The aim of this search is to find the share of N replaced by S at which the lattice parameter b of SiGeN2O (P2_1) reaches 5.0588 Å, within 0.0050 Å. Each setting is checked by a calculation with PBE in CP2K. The available settings are 0, 8.33, 12.5 and 25 %, and runs at any other setting are not possible.

A first calculation at 25 % yields 5.1293 Å.

With the starting setting at the edge of what is available and its result above the target, the search can only proceed in one direction. It moves to 8.33 %, where the calculation returns 5.0603 Å. The value is close enough to the target, and the workflow ends the search at this point.